Finding a wanted longitudinal speed of sound among crystals of space group C2/m

The search covers 8 crystals of space group C2/m, with the goal of a longitudinal speed of sound of 8.38 km/s to within 0.10 km/s. Candidates are calculated one by one with PBE as implemented in VASP 6.6.1. From earlier calculations, the volume per atom is known for every candidate. The values are shown below.

| candidate | volume per atom (Å³) |
|---|---|
| Mg4ZnS5 | 17.6 |
| CaMg2AsN | 21.7 |
| Ni3P2Cl2 | 15.3 |
| Pb5Te4Se | 34.3 |
| Ba2TaBiO6 | 16.2 |
| Al2Ga2SiO8 | 10.2 |
| Mg4ZnO5 | 9.7 |
| Mg4ZnSe5 | 20.6 |

Earlier results for crystals of space group C2/m indicate that the volume per atom and the longitudinal speed of sound mostly move in opposite directions. Candidates with a larger volume per atom are therefore expected to have a lower longitudinal speed of sound.

The calculation for Mg4ZnSe5, the first candidate, gives 5.06 km/s. Because the last result is too low, the search moves to a crystal with a smaller volume per atom, namely Al2Ga2SiO8 (10.2 Å³). The result is 8.32 km/s. This crystal meets the target of 8.38 km/s within the tolerance, and the search ends after two runs.